Candidates from 11 crystals that contain tungsten are calculated one by one with r2SCAN in VASP until one has a net spin moment per atom of 0.19 μB within 0.02 μB. Prior to these calculations, the structures were relaxed with PBE. Earlier calculations give the following values of density of states near the Fermi level for the candidates.

```
candidate	structure	DOS within 0.2 eV of the Fermi level (states/eV per atom)
TiAl4W	F222	0.58
TaCo4W	F-43m	0.91
IrWO5	Amm2	0.24
AlFe2W	Heusler	0.70
Ni2WSb	Heusler	0.69
TiWO4	Imm2	0.18
NaCrWS4	P2/m	0.25
CoW2Si	F-43m	0.39
GaCoW2	Heusler	0.95
Co6WMo	P-6m2	0.64
TiWSn6	C2/m	0.69
```

Earlier results for crystals that contain tungsten show that those with a higher density of states near the Fermi level mostly have a larger net spin moment per atom, which guides the choice. The first candidate, Co6WMo, gives 0.45 μB. A lower density of states near the Fermi level should lower the result, so CoW2Si (0.39 states/eV per atom) is calculated next, giving 0.24 μB. Linearly, the last two results point to a density of states near the Fermi level of about 0.33 states/eV per atom. Among the remaining candidates, NaCrWS4 (0.25 states/eV per atom) is closest. It gives 0.22 μB. Too high. The next candidate has a lower density of states near the Fermi level: IrWO5, at 0.24 states/eV per atom, gives 0.00 μB. Based on the results so far and the search rule, the wanted crystal should have a density of states near the Fermi level between 0.24 states/eV per atom and 0.25 states/eV per atom, but none of the untried candidates falls in this range. The closest result was that of NaCrWS4, 0.22 μB.